Find the strain along [001] under uniaxial stress at which C (diamond) has a minimum direct gap of 5.412 eV, within 0.030 eV. The runs use PBE in Quantum ESPRESSO. The search is restricted to 0, +1.5, +3 and +4.5 %, since no other settings can be run.

At +3 %, the first run gives 5.257 eV. This is too low, and one run cannot show which way to go, so a second run is made at +4.5 %. It gives 5.090 eV. Drawing a straight line through the last two points puts the target near +1.6 %. We run the nearest setting, +1.5 %, and get 5.431 eV. The result meets the target 5.412 eV within the tolerance, so no further run is needed.